## Effect of strain along [001] under uniaxial stress on the volume per atom of Ni3C (Pnma)

This section determines the strain along [001] under uniaxial stress at which Ni3C (Pnma) has a volume per atom of 9.171 Å³, within 0.005 Å³, using r2SCAN in VASP 6.6.1. Only the following settings are available for the runs: 0, +1.2, +2.4 and +3.6 %.

Starting at 0 %, the calculation yields 9.104 Å³. Because stretching a crystal usually gives it more volume, a value that is too low calls for a move toward +1.2 %. The run there gives 9.138 Å³. The last two runs, joined by a straight line, point to about +2.4 %. Taking the nearest setting, +2.4 %, gives 9.173 Å³. The target of 9.171 Å³ is met within the tolerance, and no further runs are needed.